Finding the biaxial strain in the (001) plane that gives Ni7Pd (Pmmm) a chosen volume per atom

Here we search for one setting. What biaxial strain in the (001) plane brings the volume per atom of Ni7Pd (Pmmm) to 11.605 Å³? We accept any result within 0.020 Å³. The runs use LAMMPS with MEAM. The available settings are -0.75, 0, +0.75 and +1.5 %. No values in between can be computed here.

The first run is at 0 %. It gives 11.499 Å³. We are too low at the moment. Recall that stretching a crystal usually gives it more volume. This points us to +0.75 %, which gives 11.601 Å³. The result lies within the tolerance. The search is over after two runs.